Finding the biaxial strain in the (010) plane at which KFeTe2 (C2/c) reaches a given density

At what biaxial strain in the (010) plane does the density of KFeTe2 (C2/c) reach 4.13 g/cm³, to within 0.01 g/cm³? We answer this with calculations using PBE in the unnamed code. Only the settings -1.5, 0, +1.5 and +3 % are open to calculation, so the search proceeds over this list alone.

A first calculation at 0 % yields 4.30 g/cm³.
So far the value is too high. Since stretching a crystal usually lowers its density, the next setting should lie on the side that corrects this, and we therefore try +3 %, which gives 4.14 g/cm³.
The result is within the tolerance of the target, so we stop here, having made two runs.